The aim is to find the share of Ni replaced by Pt at which YFeNi4 (P-6m2) reaches a mean nearest-neighbour distance of 2.50 Å, to within 0.01 Å. We use SevenNet-0 calculations, run in SevenNet. We can only run the calculation at 0, 25, 50, 75 and 100 %.

To begin with, we calculate at 75 % and get 2.66 Å.

The value is too high. With a single run we cannot yet tell the direction, so the next run is at 25 %, which gives 2.54 Å.

The linear estimate from the last two runs is about 8 %. The nearest setting we can use is 0 %, and it gives 2.50 Å.

That is inside the tolerance for a target of 2.50 Å, so we stop after three runs.

For reference, here are all the runs described above, in the order we made them.

```
share replaced (%)  mean nearest-neighbour distance (Å)
75                                                 2.66
25                                                 2.54
0                                                  2.50
```